Among 10 crystals of space group Pmc2_1, which one has a band gap of 3.53 eV, within 0.10 eV? To answer this, we calculate the band gap with PBE in CP2K, one candidate after another. For each candidate, the formation energy has already been calculated. We collect these values here.

| candidate | formation energy (eV/atom) |
|---|---|
| MgZnSn2O6 | -1.61 |
| HfCo2WSi2 | -0.61 |
| NiRuSi2 | -0.57 |
| NbGaO4 | -2.19 |
| VGaO4 | -1.94 |
| TaGaO4 | -2.37 |
| ZrNbSi2 | -0.74 |
| YNbO4 | -3.01 |
| TiSiO4 | -2.85 |
| TaNbN2 | -0.86 |

The choice is guided by a trend. For crystals of space group Pmc2_1, those with a higher formation energy mostly show a smaller band gap. The first candidate is NiRuSi2. Its band gap comes out as 0.00 eV. This is too low. The next candidate should have a lower formation energy. We take TiSiO4, with a formation energy of -2.85 eV/atom. It gives 3.56 eV. This crystal meets the requirement, and the search ends.